## Tuning the mean nearest-neighbour distance of Nb2AlC (P6_3/mmc) by biaxial strain in the (11-20) plane

The question here is which biaxial strain in the (11-20) plane gives Nb2AlC (P6_3/mmc) a mean nearest-neighbour distance of 2.3192 Å, within 0.0030 Å, and we settled it with PBE calculations in VASP. Calculations are available only at -3, -2, -1 and 0 %, so the answer is limited to these settings.

The search began at 0 %, where the value is 2.3578 Å.

It is known that stretching a crystal usually moves its atoms apart. As the value so far is too high, the search turned to -1 %, where the result was 2.3412 Å.

From a straight line through the two latest points, the target should lie at about -2.3 %. The closest setting, -2 %, gives 2.3249 Å.

That step went the right way but not far enough, so we moved further to -3 %, which gives 2.3094 Å.

None of the available settings gives a result within the tolerance of the target. The target, 2.3192 Å, sits between the results at the adjacent settings -3 % and -2 %. The closer one is -2 %, at 2.3249 Å, and linear interpolation places the target at roughly -2.4 %.